### Searching among crystals of four elements for a crystal with a set minimum direct gap

I search 12 crystals of four elements for a minimum direct gap of 1.52 eV, within 0.10 eV, calculating each candidate in turn with PBE+D3(BJ) in the unnamed plane-wave code. The table gives the mean nearest-neighbour distance of each candidate, taken from earlier calculations.

```
candidate     structure  mean nearest-neighbour distance (Å)
NaHf2HO5             Cm                                1.813
MgZnSn2O4        P4/nmm                                2.068
BiSb3Te3Se3          Pm                                2.930
In4TeSeS2            Cm                                2.596
Bi2Sb4Te7Se2         Cm                                2.984
MgZnH4O4           C2/m                                1.197
Sc3BiTe5Se           Cm                                2.813
MgAu2SiS4        Pmn2_1                                2.231
WMoSe3S          Pmn2_1                                2.467
GaB3P2N2           Pmm2                                1.610
ZrHfSe2S2          P3m1                                2.590
BiSb3Te5Se          R3m                                3.011
```

For crystals of four elements, earlier results link a larger mean nearest-neighbour distance to a lower value of minimum direct gap in most cases. I pick candidates with this in mind.

1. I start with In4TeSeS2, which gives 0.49 eV.
2. Since this falls short, the next candidate should have a smaller mean nearest-neighbour distance. I choose MgZnSn2O4, at 2.068 Å, and get 1.59 eV.

The result lies within the tolerance, so this crystal is the one sought.